This entry tracks a search over biaxial strain in the (001) plane for ScBSe3 (I-4m2). The target is a density of 4.82 g/cm³ within 0.02 g/cm³, and each run uses PBE in GPAW 26.7.0. Available settings for the runs: -1.5, 0, +1.5 and +3 %, and no others.

First run at 0 %: 4.71 g/cm³. Result too low at this point. It is known that stretching a crystal usually lowers its density. Following that, -1.5 % was tried and gave 4.82 g/cm³. That is within tolerance, so the search stops here.